### Tuning the lattice parameter a of Si4SnC5 (P3m1) by pressure

For Si4SnC5 (P3m1), the pressure is sought at which the lattice parameter a equals 3.1616 Å to within 0.0020 Å. The calculations employ PBE and were run in Quantum ESPRESSO 7.5. Runs are possible at 0, 1.5, 3 and 6 GPa and at no other settings.

The initial run was made at 0 GPa and produced 3.1928 Å. Because pressure usually shortens the lattice parameters, a value that is too high indicates which side of the range to pursue. The run at 1.5 GPa was chosen on that basis and yields 3.1844 Å. On a straight-line estimate through the last two results, the target lies at about 5.6 GPa. The next run was therefore made at 6 GPa, the nearest possible setting, and gave 3.1604 Å. The search is therefore complete, having required three runs in total.